The goal is a mean nearest-neighbour distance of 2.44 Å, to within 0.03 Å, among 14 crystals of space group R3m. Candidates are calculated one after another with PW91 in SIESTA. The mean atomic mass of each candidate, known beforehand, is listed below.

| candidate | mean atomic mass (u) |
|---|---|
| In2AsP | 83.9 |
| Al7Sb4P3 | 54.9 |
| Zn2Cd3Hg2Te7 | 125.9 |
| MgCdTe2 | 98.0 |
| B7Sb4P3 | 46.8 |
| Ga7Sb4P3 | 76.3 |
| HfSnPb2O6 | 80.8 |
| K2TaNbO6 | 44.8 |
| B2AsN | 27.6 |
| ZnHgTeSe | 118.1 |
| ScZnAlO4 | 28.8 |
| In7Sb4P3 | 98.8 |
| TaCoSi2Ge2 | 73.6 |
| Al4Ga3Sb5As2 | 76.8 |

Guide for the choice: in earlier results for crystals of space group R3m, the mean nearest-neighbour distance was mostly larger where the mean atomic mass was higher.

First run: B7Sb4P3, giving 2.10 Å. The value falls short of the target, so the next candidate has a higher mean atomic mass. Al4Ga3Sb5As2, at 76.8 u, gives 2.62 Å. From the last two results, a linear estimate puts the target near a mean atomic mass of 66.4 u. The next candidate is therefore TaCoSi2Ge2, with 73.6 u. It gives 2.40 Å. Below the target. Next is Ga7Sb4P3, whose mean atomic mass is higher at 76.3 u, with a result of 2.52 Å. Outcome after four runs: no hit. The expected range for the mean atomic mass is 73.6 u to 76.3 u, and no candidate left untried lies in it. The value for TaCoSi2Ge2 came closest, at 2.40 Å.